Cs6Cl4O (R-3c): the share of Cl replaced by Br that gives a wanted volume per atom

Question: which share of Cl replaced by Br gives Cs6Cl4O (R-3c) a volume per atom of 41.90 Å³, to within 0.20 Å³? Runs with the unnamed code at the r2SCAN level settle it. We can run at 0, 25, 62.5, 75 and 100 % and at no other setting.

A first calculation at 75 % yields 42.56 Å³. This exceeds the target, but a single run cannot show the direction. At 25 %, the second run yields 40.01 Å³. From a straight line through the last two runs, the estimate is 62 %. The run at 62.5 %, nearest to it, gives 41.82 Å³. That is within tolerance, so no further run is needed. The search took three runs.